Calculations with PET-MAD-S 1.6+D3(BJ) in UPET are used to determine the pressure at which La2TiPbO6 (R-3) reaches a mean nearest-neighbour distance of 2.0838 Å, allowing a deviation of 0.0010 Å. Calculations are available only at 0, 1.5, 3 and 4.5 GPa, so the answer can be given only in terms of these settings.

At 0 GPa, the initial run produces 2.0985 Å. The value obtained so far is too high, and since pressure usually brings the atoms closer together, the next run was placed at 1.5 GPa, which gave 2.0907 Å. Drawing a straight line through the two most recent runs places the target at roughly 2.8 GPa, so the next run is made at the nearest available setting, 3 GPa, and gives 2.0836 Å. This falls within the tolerance around the target of 2.0838 Å, so the search closes after three runs.